I tried to identify which of 11 crystals that contain antimony has an elastic constant C13 matching 26.5 GPa within 1.0 GPa. For this I ran PET-OMAD-S calculations in UPET, one candidate at a time.

Earlier calculations give the formation energy for every candidate. I list them below.

| candidate | structure | formation energy (eV/atom) |
|---|---|---|
| Ca2SbCl | P3m1 | -1.4992 |
| Ga4In3Sb2As5 | R3m | -0.1693 |
| GaB2SbN2 | P3m1 | 0.0595 |
| Sc6CdB2Sb | P4/mmm | -0.4749 |
| Zr4Sb4C | I4/mmm | -0.0124 |
| InBSbAs | R3m | 0.2175 |
| BaScAg2Sb4 | P4mm | -0.5226 |
| GaAlSb2 | P3m1 | -0.1153 |
| TaZnSb2 | R3m | 0.5764 |
| InBSbN | R3m | 0.0481 |
| Ga7SbAs6 | R3m | -0.2710 |

Among crystals that contain antimony, a higher formation energy mostly goes with a higher elastic constant C13, according to earlier results. This helped me decide which candidate to try.

I started with GaB2SbN2, which gave 73.5 GPa. Because the result was too high, I looked for a lower formation energy and chose Ca2SbCl at -1.4992 eV/atom. I got 20.1 GPa. The value was too low. I therefore picked BaScAg2Sb4, with a higher formation energy of -0.5226 eV/atom, and got 43.3 GPa. In the end, the search gave no crystal in the range I needed. My results and the search rule placed the wanted formation energy between -1.4992 eV/atom and -0.5226 eV/atom, and none of the candidates still open to me has a value there. The nearest result I obtained belongs to Ca2SbCl, with 20.1 GPa.